Calculations with r2SCAN in VASP 6.6.1 are used to find the share of Ge replaced by Si at which the mean nearest-neighbour distance of Ge3SnO8 (C2/m) comes to 1.8400 Å, allowing a deviation of 0.0050 Å. It should be understood that results can be obtained solely at 0, 33.3, 66.7 and 100 %.

The initial run is made at 66.7 %. It gives 1.8061 Å.

The result lies below the target. To establish which way to move, a second run is made at 100 %, yielding 1.8035 Å.

The last step went in the wrong direction, so the next run is made on the other side, at 33.3 %. It gives 1.8410 Å.

The result is thus close enough to the target, and the search is complete after three runs.

An interpolation between the runs places the exact value of 1.8400 Å at approximately 34.3 %.